The task is to find the biaxial strain in the (001) plane at which NaHO (P2_1/m) has a volume per atom of 10.3 Å³, within 0.1 Å³. The calculations use PET-MAD-S 1.6 in UPET. The available settings are limited to -2, -1, 0 and +1 %.

The first run, at 0 %, gives 10.1 Å³. So far the value is too low. It is known that stretching a crystal usually gives it more volume. This points to +1 % as the next setting. The result is 10.3 Å³. This lies within the tolerance. The search ends after two runs.